Calculations with PBEsol, performed in GPAW 26.7.0, are used to determine the pressure at which the lattice parameter a of Li2CuCl3 (P-3m1) equals 3.48 Å to within 0.01 Å. Calculations are available only at the following settings: 0, 3, 6 and 9 GPa.

The search begins at 0 GPa, where the result is 3.60 Å.

So far the value is too high. It is known that pressure usually shortens the lattice parameters. The search therefore moves to 6 GPa, and the result is 3.48 Å. With this result inside the tolerance, the search is complete after two runs.